### Screening of crystals of space group P-4m2 by band gap

To find which of 11 crystals of space group P-4m2 has a band gap of 0.97 eV within 0.06 eV, calculations with r2SCAN in VASP 6.6.1 were carried out candidate by candidate.

Known values of mean atomic mass for the candidates are given in the table.

```
candidate  mean atomic mass (u)
GaBSb2                     81.0
Ga2AsP                     61.3
GaIn3As4                   89.2
Al4SbP3                    40.3
Al2SbP                     51.7
In2BiP                    117.4
ZnSb2C                     80.2
Ga4AsP3                    55.8
SiGe3                      61.5
BeGeSb2                    81.3
GaInAs2                    83.6
```

In the search, use was made of the tendency, seen in earlier results for crystals of space group P-4m2, of a higher mean atomic mass to go mostly with a smaller band gap.

The calculation for ZnSb2C, taken first, gave 0.00 eV. As the value fell short of the target, Al4SbP3, whose mean atomic mass is lower at 40.3 u, was calculated next and gave 0.97 eV. The search was accordingly concluded, this crystal being the one that was looked for.